**Ga2In4As5P (P3m1): finding the pressure that gives the wanted lattice parameter a**

Here we look for a pressure that brings the lattice parameter a of Ga2In4As5P (P3m1) to 4.1193 Å. The tolerance is 0.0050 Å. The runs use PBEsol in VASP. Only a fixed set of settings can be run: 0, 1.5, 3 and 4.5 GPa.

At 0 GPa, the first run gives 4.1813 Å.

The last value was too high. Since pressure usually shortens the lattice parameters, the right move is toward 1.5 GPa. The result there is 4.1482 Å.

Draw a straight line through the last two results. It hits the target near 2.8 GPa. We run at 3 GPa, the closest setting we have, and get 4.1170 Å.

That is within the tolerance, so the search stops here.